# Search among crystals that contain scandium for a target density

The question is which of 10 crystals that contain scandium has a density of 3.868 g/cm³, within 0.100 g/cm³. The density is calculated for one candidate at a time with SevenNet-l3i5 in SevenNet. The candidates are listed with their known mean atomic mass.

```
candidate,mean atomic mass (u)
Sc3Hf2N3O4 (Immm),49.82
Sr2Sc2As2C (P-6m2),61.00
ScGa3N4 (Pm-3m),38.77
KScTi2O6 (P4/mmm),27.58
ScMnBi2O6 (R3),61.38
Mg4ScNbO8 (I-4),25.93
YSc2InN4 (I-4m2),43.71
ScB4As5 (R3m),46.28
Ba2ScTaO6 (Pmm2),59.66
La2ScGaO6 (Fm-3m),48.85
```

For crystals that contain scandium, earlier results indicate that the density is mostly higher when the mean atomic mass is higher. This trend was applied when selecting candidates.

First, Sc3Hf2N3O4 is tried, giving 6.283 g/cm³. Since the value is too high, a lower mean atomic mass is looked for. KScTi2O6 (27.58 u) is chosen and gives 3.937 g/cm³. KScTi2O6 meets the target with 3.937 g/cm³, after two runs.